To find the pressure that brings the mean nearest-neighbour distance of HfO2 (Pnma) to 2.1438 Å (within 0.0006 Å), I ran a series of PBE calculations with VASP. For this one, runs can be done at 0, 1.5, 3 and 4.5 GPa and nowhere in between.

The run at 0 GPa is the starting point, and it yields 2.1450 Å.

At this point the result is too high. The physics helps here: pressure usually brings the atoms closer together. So 3 GPa is the sensible next step, and it returns 2.1391 Å.

The target now lies between the results at 0 GPa and 3 GPa, so the next run is at 1.5 GPa, in between. It gives 2.1419 Å.

So the search finishes without a setting that works. The target 2.1438 Å lies between the values for the adjacent settings 0 GPa and 1.5 GPa, and neither is within tolerance. 0 GPa is the nearer of the two at 2.1450 Å. Drawing a straight line between them gives an estimate of about 0.6 GPa.